**A target ionisation energy among single layers that contain sulfur**

For a set of 12 single layers that contain sulfur, the task is to find one with an ionisation energy of 6.205 eV, within 0.040 eV. Candidates are calculated one by one with PBE0@PBE in GPAW. Before these calculations, the structures were relaxed with a different method, PBE. The band gap of each candidate is known from earlier calculations and is listed in the table below.

| candidate | band gap (eV) |
|---|---|
| Ga3Se2S | 3.4 |
| Sn2SeS3 | 2.7 |
| Zr2Se3S | 2.1 |
| HfPt2S6 | 3.1 |
| Hf3TeSeS4 | 2.3 |
| Bi4Se3S3 | 2.1 |
| WMoS4 | 3.0 |
| Bi4Te3S3 | 1.5 |
| Bi4TeS5 | 2.2 |
| Hf3TeSe4S | 1.9 |
| Bi4Te2Se3S | 1.9 |
| MgSbS3 | 3.1 |

For single layers that contain sulfur, earlier results show that a larger band gap mostly goes with a higher ionisation energy, and the choice of candidates followed this trend.

For the first candidate, MgSbS3, the result is 7.304 eV. This is too high, so a crystal with a smaller band gap is next: Bi4Te3S3, whose band gap is 1.5 eV. It gives 6.196 eV. This crystal meets the target within the tolerance, which ended the search after two runs.